We look for the biaxial strain in the (001) plane that brings the strain normal to the plane of TaMoS4 (Pm) to 0.431 %, within 0.090 %, calculating each setting with PBE+D3(BJ) in GPAW 26.7.0. We can only run the calculations at -2.4, -1.2, +1.2 and +2.4 %.

The search opens with a run at -2.4 %, which gives 0.830 %. Because a crystal that is stretched in a plane usually gets thinner across it and the current value is too high, the next setting to try is +1.2 %. This yields -0.422 %.

A straight line through the last two runs reaches the target at about -1.3 %. The nearest available setting is -1.2 %, which gives 0.421 %. That is within the tolerance, and the search ends after three runs.